# Tuning the volume per atom of FeCoNi2 (Pmm2) by biaxial strain in the (001) plane

For FeCoNi2 (Pmm2), the biaxial strain in the (001) plane that gives a volume per atom of 10.48 Å³, within 0.02 Å³, is sought with PBEsol calculations in VASP 6.6.1. The search is limited to runs at -3, -2, -1 and 0 %.

Run one: 0 %, with 10.57 Å³. Because stretching a crystal usually gives it more volume, a value that is too high points to -1 %. That setting gives 10.47 Å³. This is within tolerance of the target, 10.48 Å³, and the search ends after two runs. By interpolation, about -0.90 % would give exactly 10.48 Å³.